## Finding a crystal with a given electron affinity among films that contain indium

The aim is to identify, among 16 films that contain indium, one with an electron affinity of 2.88 eV (within 0.09 eV), calculating candidates one after another with PBE in GPAW 26.7.0.

For reference, the table below lists the band gap of all candidates, taken from earlier calculations.

```
candidate,crystal structure,film,band gap (eV)
Al4InAs2P3(010),Cm,6.0 Å,0.49
InTe(101),I4/mcm,11.0 Å,0.47
In2AsN(11-20),P3m1,7.9 Å,0.39
InP(110),zinc blende,4.2 Å,1.82
Cs2ScInF6(110),Fm-3m,6.7 Å,4.22
InAs(10-10),wurtzite,11.3 Å,0.53
In3SbAsN(11-20),P3m1,8.3 Å,0.32
Al2InAs3(11-20),P3m1,4.2 Å,1.83
Ba4In2Te2S5(100),P4/mbm,12.7 Å,2.07
CuInS2(110),I-42d,9.9 Å,0.59
GaIn2Sb2As(010),Cm,6.7 Å,0.38
YScInN3(010),Imm2,4.7 Å,1.36
In2SbP(11-20),P3m1,4.4 Å,1.63
Ga3InAs4(010),Cm,10.4 Å,0.94
In2S3(10-11),R-3c,5.5 Å,1.39
Al2In3As4P(010),Cm,8.4 Å,1.27
```

For films that contain indium, earlier results indicate that the electron affinity is mostly smaller where the band gap is larger. This relation was used to choose candidates.

First in line is Cs2ScInF6(110), yielding 1.53 eV. Since the value is below the target, the next choice is Ba4In2Te2S5(100), whose band gap is smaller at 2.07 eV. The result is 2.84 eV. Because this result lies within the tolerance, this crystal is the one sought, identified after two runs.